## Finding the strain along [100] under uniaxial stress that gives TiMoN (I4_1md) the wanted mean nearest-neighbour distance

I wanted to find the strain along [100] under uniaxial stress at which TiMoN (I4_1md) had a mean nearest-neighbour distance of 2.020 Å, to within 0.001 Å, and ran PET-MAD-S 1.6 calculations in UPET 0.3.1 to find it. Runs were possible at -2.4, -1.2, 0, +1.2 and +2.4 % and at no other settings.

Starting at 0 %, I got 2.028 Å. This was too high. With only one result I could not tell which way to move, so the second run was at +1.2 %, giving 2.023 Å.

A linear estimate from the previous two points gave about +1.9 %. I ran the nearest available setting, +2.4 %, which gave 2.019 Å. That matched the target of 2.020 Å within the tolerance, so I stopped.